This section searches 14 crystals of three elements for an electronic permittivity of 2.12, with a tolerance of 0.20. The electronic permittivity is calculated for each candidate in turn, with PBE in VASP 6.6.1. The crystal structures had been relaxed with PBEsol before these calculations.

The table below lists the minimum direct gap of every candidate, taken from earlier calculations.

| candidate | minimum direct gap (eV) |
|---|---|
| MgGeO3 (C2/m) | 2.80 |
| NaLi7O4 (Cm) | 4.40 |
| K2PdC2 (P-3m1) | 1.42 |
| Ca2NCl (R-3m) | 2.32 |
| Al2CS (P3m1) | 2.26 |
| MgSiN2 (Pna2_1) | 4.55 |
| Sr2CaF6 (Immm) | 7.18 |
| Al3InN4 (P3m1) | 1.42 |
| Si3SnC4 (P3m1) | 2.59 |
| MgSiN2 (I-42d) | 3.70 |
| BaSrF4 (P4/nmm) | 6.94 |
| TaCu3S4 (P-43m) | 2.35 |
| PbClF (P4/nmm) | 3.49 |
| NaLiCl2 (P4/mmm) | 5.65 |

In earlier results for crystals of three elements, minimum direct gap and electronic permittivity have mostly moved in opposite directions, a larger minimum direct gap going with a lower electronic permittivity. This helps decide which candidate to try.

1. Starting with PbClF, the electronic permittivity comes out at 4.60.
2. Since the value is too high, the search turns to a larger minimum direct gap, choosing BaSrF4 (6.94 eV). It gives 2.33.
3. That is too high, so a crystal with a larger minimum direct gap comes next: Sr2CaF6, whose minimum direct gap is 7.18 eV. It gives 2.26.

Since the value is within the tolerance, this crystal is the answer, and no further crystals need to be checked.